This entry records a search for the share of As replaced by P that brings the band gap of AlInAs2 (Cm) to 1.26 eV, with a tolerance of 0.04 eV. Each run uses r2SCAN+D3(BJ) in GPAW 26.7.0. The crystal structures were relaxed beforehand with r2SCAN. The settings open to calculation are limited to 0, 16.7, 50, 83.3 and 100 %.

Starting at 50 %, the result is 1.59 eV. The result exceeds the target, and a second point is needed to see which way to go. At 83.3 % the value is 1.90 eV. A linear estimate from the last two runs puts the target at roughly 15 %. The closest setting available is 16.7 %, and it gives 1.23 eV. This lies within the tolerance, so the search ends here.